### Selection of crystals that contain mercury by volume per atom

For 12 crystals that contain mercury, the volume per atom is calculated successively with MACE-MPA-0 in MACE until one is found with a value of 13.2 Å³, within 0.8 Å³.

Each candidate's mean atomic mass has been determined previously and is shown below.

<table>
<tr><th>candidate</th><th>mean atomic mass (u)</th></tr>
<tr><td>ZnHgO2 (Cmmm)</td><td>74</td></tr>
<tr><td>Ag5Hg4 (I4/mmm)</td><td>149</td></tr>
<tr><td>Mg3Hg3Se4S2 (Cm)</td><td>88</td></tr>
<tr><td>HgO (zinc blende)</td><td>108</td></tr>
<tr><td>Mg2Zn2HgO5 (R3m)</td><td>46</td></tr>
<tr><td>Ni3HgC (Pm-3m)</td><td>78</td></tr>
<tr><td>Mg2ZnHgS4 (I-42m)</td><td>55</td></tr>
<tr><td>Y4CdAgHg2 (R-3m)</td><td>122</td></tr>
<tr><td>MgZnHg2Se4 (Pmm2)</td><td>101</td></tr>
<tr><td>KHg2 (Imma)</td><td>147</td></tr>
<tr><td>MgHg4O5 (R3m)</td><td>91</td></tr>
<tr><td>Hg2TeSe (R3m)</td><td>152</td></tr>
</table>

Prior results for crystals that contain mercury suggest that the volume per atom is mostly larger where the mean atomic mass is higher, and the search makes use of this relation. The search begins with MgZnHg2Se4, for which the calculation gives 28.1 Å³. This result is too high, so a crystal with a lower mean atomic mass is taken next: Mg2Zn2HgO5, whose mean atomic mass is 46 u. It gives 13.3 Å³. This crystal is therefore the one sought, and the search concludes.